The aim was to find the pressure at which the lattice parameter a of Ti4Si3Ge (P2/m) reached 4.080 Å, within 0.010 Å. Each run was a PBEsol calculation in VASP 6.6.1. The settings open to the runs were limited to 0, 5, 10 and 15 GPa.

A first run was made at 0 GPa, giving 4.283 Å. The last value was too high. The next setting, 5 GPa, was taken from the side indicated by the fact that pressure usually shortens the lattice parameters, and the run gave 4.158 Å. The straight line through the two latest points met the target at about 8.1 GPa. At 10 GPa, the nearest available setting, the result was 4.076 Å. With 4.076 Å at 10 GPa, the target was met and the search stopped after three runs.